# Locating the biaxial strain in the (001) plane that yields a desired density for V6PtSi (Pm-3)

At which biaxial strain in the (001) plane does the density of V6PtSi (Pm-3) reach 8.431 g/cm³, within 0.010 g/cm³? We answer this with PET-OMat-S calculations in UPET 0.3.1. No setting other than -2.25, -1.5, -0.75 and 0 % can be sampled.

Starting from -0.75 %, the calculation gives 8.263 g/cm³. -2.25 % is chosen next because the value is too low and stretching a crystal usually lowers its density. This run gives 8.433 g/cm³.

The search is complete after two runs, since this value matches the target within the tolerance. Linear interpolation places exactly 8.431 g/cm³ at roughly -2.232 %.